The task is to find the biaxial strain in the (0001) plane at which the volume per atom of Li2NbBiO6 (R3) reaches 11.56 Å³, to within 0.02 Å³. Calculations with PBEsol in VASP are used to answer it. Only the settings -1.5, -1, -0.5 and 0 % are available for calculation.

At 0 % the result is 11.79 Å³. The value so far is too high. Since stretching a crystal usually gives it more volume, the next setting is -0.5 %, on the side this indicates. It gives 11.69 Å³.

The last two runs, joined by a straight line, point to about -1.15 %. The run at -1 %, the nearest available, gives 11.60 Å³. That was in the right direction but short of the target. Going further, to -1.5 %, gives 11.51 Å³. No available setting is acceptable. The results for -1.5 % and -1 %, adjacent in the range, lie either side of the target of 11.56 Å³ but both outside tolerance. -1 % gives the nearer value, 11.60 Å³, and linear interpolation suggests about -1.22 %.